Among 10 crystals of space group P-3m1 that contain ruthenium, which one has a density of states near the Fermi level of 0.39 states/eV per atom, within 0.01 states/eV per atom? PBE calculations in GPAW 26.7.0 are run for one candidate at a time.

The mean atomic mass of each candidate is already known:

| candidate | mean atomic mass (u) |
|---|---|
| Al6Cu2Ru | 43.3 |
| Ni2RuSi6 | 43.0 |
| MnCo2RuSn2 | 85.2 |
| Ni3RuSi2 | 55.6 |
| ZrRuN2 | 55.1 |
| Co2RuSi6 | 43.0 |
| MnCo2RuGe2 | 69.9 |
| NiRu2Si6 | 47.7 |
| MnCo2RuSi2 | 55.0 |
| MnCo2RuPb2 | 114.7 |

Trend for crystals of space group P-3m1 that contain ruthenium: higher mean atomic mass, mostly higher density of states near the Fermi level. Used to guide the search.

Run 1 is Ni3RuSi2. Its density of states near the Fermi level comes out as 0.59 states/eV per atom.

The result is above the target. Ni2RuSi6 has a lower mean atomic mass (43.0 u) and is tried next. It gives 0.27 states/eV per atom.

By a straight line through the two latest results, the target lies near a mean atomic mass of 47.7 u. NiRu2Si6 is closest among the rest, at 47.7 u, and gives 0.42 states/eV per atom.

A linear estimate from the last two results gives a mean atomic mass of about 46.8 u. The nearest candidate left is Al6Cu2Ru (43.3 u). Result: 0.39 states/eV per atom.

This crystal meets the target. Done.